# The pressure at which MoB2 (P6/mmm) reaches a target change in volume per atom

The question here is which pressure gives MoB2 (P6/mmm) a change in volume per atom of −2.294 %, within 0.200 %. We calculate the change in volume per atom with PBEsol, using VASP 6.6.1. Our runs are limited to the settings 4, 8, 12 and 16 GPa.

We begin with a run at 16 GPa, which gives −4.470 %.

I start at one end of the range, and the result falls short. This leaves settings on one side only. With 8 GPa, the value becomes −2.363 %. The search stops here, with two runs in total, because this value matches −2.294 % closely enough.